The target is an effective hole mass of 0.35 mₑ for HgI (I4/mmm), to within 0.01 mₑ. The setting varied is pressure, and each run uses LDA (VWN) in FLEUR. All structures were first relaxed with r2SCAN+D3(BJ). Of all possible settings, only 0, 1, 2 and 3 GPa are covered by calculations.

The search begins at 0 GPa, with a result of 0.54 mₑ. Too high a value at the very first setting, which lies at one end of the range, leaves settings on one side only. Of these, 1 GPa is tried next and gives 0.43 mₑ.

The last two runs, joined by a straight line, point to roughly 1.7 GPa. 2 GPa is the closest setting available and yields 0.38 mₑ. A straight line through the last two runs reaches the target at about 2.6 GPa. The nearest available setting is 3 GPa, which gives 0.34 mₑ. With that, the result lies within the tolerance, and the search stops after four runs.